# Search among crystals that contain cadmium for a specified maximum zone-centre phonon frequency without LO shift

Among 11 crystals that contain cadmium, a crystal with a maximum zone-centre phonon frequency without LO shift of 287.78 cm⁻¹ ± 7.00 cm⁻¹ is sought. Candidates are calculated one after another using the unnamed code at the r2SCAN level.

The following values of volume per atom were taken from earlier calculations on the candidates.

```
candidate   structure  volume per atom (Å³)
Cd4Bi2O        I4/mmm                  23.8
ThCd2          P6/mmm                  25.5
HgCdSe2        Pmn2_1                  29.2
Cd5Te4Se          R3m                  33.9
Y3CdN           Pm-3m                  22.4
ZnCd5Se3S3       P3m1                  26.0
LiCdBi         P4/nmm                  23.7
ZnCdAs4          F222                  23.4
GaCd3C          Pm-3m                  19.6
Zn2CdSe3         Imm2                  24.6
MgCd2Te3         Imm2                  34.7
```

Among crystals that contain cadmium, a larger volume per atom has mostly been found together with a lower maximum zone-centre phonon frequency without LO shift in earlier results, and the search is guided accordingly.

A first calculation for HgCdSe2 gave a maximum zone-centre phonon frequency without LO shift of 183.76 cm⁻¹. As the last result is too low, ZnCdAs4, with a smaller volume per atom (23.4 Å³), was calculated next and gave 260.90 cm⁻¹. A linear estimate from the last two points places the target near a volume per atom of 21.4 Å³. The closest remaining candidate is Y3CdN, at 22.4 Å³, which yielded 351.24 cm⁻¹. After three runs, the search was concluded. According to the guiding rule and the values computed so far, a suitable crystal would be expected to have a volume per atom in the range from 22.4 Å³ to 23.4 Å³. None of the remaining candidates lies in this range. Of the crystals examined, ZnCdAs4 came closest, with 260.90 cm⁻¹.